Search among crystals of space group P4/mmm for a target mean nearest-neighbour distance

The target was a mean nearest-neighbour distance of 2.42 Å, within 0.04 Å, among 15 crystals of space group P4/mmm. Calculations used PBEsol in GPAW, one candidate at a time.

For all candidates, the mean atomic mass was known beforehand:

| candidate | mean atomic mass (u) |
|---|---|
| K2CuBiF6 | 46.5 |
| Sb | 121.8 |
| CaPbBi2 | 166.3 |
| LaHfN2 | 86.4 |
| HfTaMo2 | 137.8 |
| V2ZnAl | 48.6 |
| LiAl | 17.0 |
| TaW2Mo | 161.1 |
| Al4Co2NiPt | 59.9 |
| TaAlCo2 | 81.4 |
| Ti2AuPt | 121.9 |
| NbFePb2O6 | 65.9 |
| CuPtTe2 | 128.5 |
| CsNaICl | 79.6 |
| BaTaNO2 | 72.9 |

For crystals of space group P4/mmm, earlier results indicated that the mean nearest-neighbour distance was mostly larger when the mean atomic mass was higher. Candidates were picked on that basis. The first candidate was HfTaMo2, with a calculated mean nearest-neighbour distance of 2.79 Å. Since the value exceeded the target, LaHfN2 was chosen for its lower mean atomic mass of 86.4 u. Its result was 2.44 Å. This was the crystal sought, and the search for 2.42 Å ended after two runs.